Calculations with PET-OMAD-S in UPET are used to find a pressure for Ru2SiGe (P2_1). At that setting, the lattice parameter c should equal 4.7492 Å within 0.0020 Å. The choice of setting is limited. A run can be made at 0, 1.5, 3 and 4.5 GPa only.

A first calculation at 0 GPa yields 4.7667 Å.

So far the result is too high. It is known that pressure usually shortens the lattice parameters. The search therefore moves to 1.5 GPa. The value there is 4.7542 Å.

Progress was made, but not enough. Moving further, to 4.5 GPa, we obtain 4.7301 Å.

Since the target falls between the values at 1.5 GPa and 4.5 GPa, the next setting is 3 GPa. It yields 4.7420 Å.

The target of 4.7492 Å falls between the results of 1.5 GPa and 3 GPa, which are adjacent settings. Both miss the tolerance. We therefore report 1.5 GPa as the closest, with 4.7542 Å. A linear estimate gives about 2.1 GPa for the target.